### Locating the strain along [111] under uniaxial stress at which CdTe (zinc blende) reached the desired transverse strain

The search concerned CdTe (zinc blende): at which strain along [111] under uniaxial stress would its transverse strain be -0.31 %, within 0.03 %? It was carried out with PBE+D3(BJ) in CP2K 2026.2. Only the settings -1, -0.5, +0.5 and +1 % were open to calculation.

At +0.5 %, the first calculation yielded -0.15 %.

The current result was too high. As a crystal that is stretched in one direction usually shrinks across it, the setting was moved to +1 %, where the value came out at -0.31 %. This result met the target of -0.31 % within the tolerance, which ended the search after two runs.